Finding the biaxial strain in the (0001) plane that gives BP (P-6m2) the right density

At what biaxial strain in the (0001) plane does BP (P-6m2) arrive at a density of 2.263 g/cm³, give or take 0.009 g/cm³? The search below answers this with LDA calculations in GPAW. Runs are available at -2, -1, 0, +1 and +2 % and at no other settings.

The first run, at -1 %, gives 2.287 g/cm³. So far the result is too high. Physics offers a guide here: stretching a crystal usually lowers its density. Following that hint, the next run uses 0 % and yields 2.241 g/cm³. Settings -1 % and 0 % sit next to each other in the available range, and the target of 2.263 g/cm³ falls between their results. Neither is close enough to count, however. The best that can be offered is 0 %, which gives 2.241 g/cm³, together with a linear estimate of about -0.5 % for where the target would be reached.